At which strain along [010] under uniaxial stress does the volume per atom of Mo4Se5S3 (Cm) come to 19.655 Å³, within 0.010 Å³? Calculations with PET-MAD-S 1.6+D3(BJ) in UPET 0.3.1 are used to answer this. No runs can be made at settings other than -1, -0.5, 0, +0.5 and +1 %.

The initial run is at 0 %. It gives 19.679 Å³. The last result is too high. Given that stretching a crystal usually gives it more volume, the search moves to −0.5 %. This setting yields 19.618 Å³. The search ends without a setting inside the tolerance. Of the two neighbours −0.5 % and 0 %, which bracket 19.655 Å³, the closer result comes from 0 %, with 19.679 Å³. Interpolating linearly between them gives about −0.20 %.